### Crystals that contain scandium: selection by band gap

Objective: a band gap of 0.8 eV ± 0.1 eV among 13 crystals that contain scandium. Method: PBE in Quantum ESPRESSO, one candidate per run.

Starting point: formation energy per candidate, from earlier calculations.

| candidate | structure | formation energy (eV/atom) |
|---|---|---|
| ScTaPb2O6 | P4/mmm | -2.326 |
| ScIn3N4 | Pm-3m | -0.188 |
| LaScTa2O8 | Cm | -3.127 |
| LuScAl2O6 | I-42m | -3.153 |
| LaYSc2O6 | P4/mmm | -3.199 |
| CaLaScO4 | I4mm | -3.228 |
| Sc3AlGaN5 | R3m | -1.339 |
| Sc2BiN3 | Immm | -0.889 |
| BaSrScNbO6 | P4/nmm | -3.066 |
| ScGa2InN4 | P-42m | -0.552 |
| Sc2FeRuO6 | R3 | -2.228 |
| La2ScAlO6 | R-3 | -3.382 |
| ScGaCu2O4 | P-31m | -1.808 |

Among crystals that contain scandium, a higher formation energy has mostly gone with a smaller band gap in earlier results, and the search uses this to choose the next candidate. The search begins with Sc2BiN3, for which the result is 0.5 eV. This is too low, so a crystal with a lower formation energy is next: ScGaCu2O4, with -1.808 eV/atom. It gives 1.4 eV. The last two results, joined by a straight line, point to a formation energy of roughly -1.195 eV/atom. Next: Sc3AlGaN5 (-1.339 eV/atom), result 0.8 eV. The value agrees with 0.8 eV within tolerance, which identifies this crystal as the one being searched for.